Adjustment of biaxial strain in the (0001) plane to meet an elastic constant C33 specification for CdH2O2 (P-3m1)

Target: an elastic constant C33 of 60.46 GPa for CdH2O2 (P-3m1), within 0.50 GPa. The setting varied is biaxial strain in the (0001) plane, and the elastic constant C33 is calculated with PBE+D3(BJ) using Quantum ESPRESSO. Runs are available only at -1, 0, +1 and +2 %.

At +1 %, the starting point, the result is 53.61 GPa.

Since the value is too low and the direction is not yet known, a second run was made at 0 %. It gives 56.28 GPa.

Drawing a straight line through the last two results puts the target near -1.6 %. At -1 %, the nearest setting available, the result is 60.17 GPa.

The result meets the target (60.46 GPa) within tolerance. Search complete.